## Searching crystals that contain oxygen for a target minimum direct gap

Among 13 crystals that contain oxygen, I looked for one with a minimum direct gap of 4.0 eV, within 0.2 eV. I calculated the minimum direct gap with r2SCAN+D3(BJ) in VASP 6.6.1, one candidate at a time. All structures come from an earlier relaxation with r2SCAN, and I used them as they were.

For all candidates the mean atomic mass was known beforehand, as listed here.

```json
[
  {"candidate": "GeO2", "structure": "P4_12_12", "mean atomic mass (u)": 35},
  {"candidate": "Mg3Zn2O5", "structure": "R-3m", "mean atomic mass (u)": 28},
  {"candidate": "BaO2", "structure": "I4/mmm", "mean atomic mass (u)": 56},
  {"candidate": "SnO2", "structure": "rutile", "mean atomic mass (u)": 50},
  {"candidate": "SrSnO3", "structure": "Imma", "mean atomic mass (u)": 51},
  {"candidate": "RbCaCO3F", "structure": "P-6m2", "mean atomic mass (u)": 29},
  {"candidate": "LuInO3", "structure": "R-3", "mean atomic mass (u)": 68},
  {"candidate": "MgSnO2", "structure": "P2_1/m", "mean atomic mass (u)": 44},
  {"candidate": "Al2SiO5", "structure": "Cmcm", "mean atomic mass (u)": 20},
  {"candidate": "SiO2", "structure": "C2/c", "mean atomic mass (u)": 20},
  {"candidate": "MgZnO2", "structure": "R-3m", "mean atomic mass (u)": 30},
  {"candidate": "BaSr2Ge3O9", "structure": "P4/mmm", "mean atomic mass (u)": 45},
  {"candidate": "SrSnO3", "structure": "Pnma", "mean atomic mass (u)": 51}
]
```

The choice of candidates follows earlier results for crystals that contain oxygen: there, those whose mean atomic mass is higher mostly have a minimum direct gap that is smaller.

I calculated RbCaCO3F first. The result was 5.0 eV.

Since the result was too high, the next candidate needed a higher mean atomic mass. I chose GeO2, with 35 u, and got 4.1 eV.

Since this result is within the tolerance, I stopped here. This is the crystal the search was for.